### Screening crystals that contain scandium for a target formation energy

The question is which of 13 crystals that contain scandium reaches a formation energy of -0.6452 eV/atom, within 0.1000 eV/atom. We answer it by calculating one candidate after the other with PBEsol in the unnamed plane-wave code. For every candidate the mean atomic mass is known beforehand, and we list it below.

| candidate | structure | mean atomic mass (u) |
|---|---|---|
| Sc6Al2O | Fm-3m | 38 |
| ScZrAg3Hg3 | Pm | 133 |
| Sc2ReO5 | P4/n | 45 |
| YScAl2O6 | Imm2 | 28 |
| ScNi6C2S2 | Pm | 44 |
| Sc4CoIr7 | C2/m | 132 |
| Sc3Ga2InN6 | Cm | 39 |
| Sc6As2S | C2/m | 50 |
| Sc2AlInO6 | R3 | 33 |
| Sc2FeGe2Sn4 | I4/mmm | 85 |
| Sc2AsTe | R-3m | 73 |
| ScHf3N4 | Pm-3m | 80 |
| LuScGe2O7 | C2 | 43 |

Among crystals that contain scandium, a higher mean atomic mass has mostly gone together with a higher formation energy in earlier results, and this guides our choice.

1. The first candidate is ScHf3N4, and its formation energy comes out as -1.9785 eV/atom.
2. Too low, then, and so the next candidate should have a higher mean atomic mass. We take Sc4CoIr7 (132 u) and find -0.7001 eV/atom.

This is the crystal we were looking for, and the search ends here after two runs.